Calculations with SevenNet-0, performed in SevenNet, are used to find the biaxial strain in the (001) plane at which Ba2NbFeO6 (Amm2) has a density of 6.277 g/cm³, allowing a deviation of 0.010 g/cm³. Calculations are available only at the settings -1.6, -0.8, 0, +0.8 and +1.6 %.

Starting at 0 %, the calculation produces 6.137 g/cm³. At this stage the value was too low. It is known that stretching a crystal usually lowers its density. The search therefore turned to -0.8 %, and the result was 6.203 g/cm³. A straight line fitted to the previous two runs crosses the target at about -1.70 %. The next calculation uses the closest available setting, -1.6 %, and yields 6.271 g/cm³. This is close enough to the target of 6.277 g/cm³, and the search stops.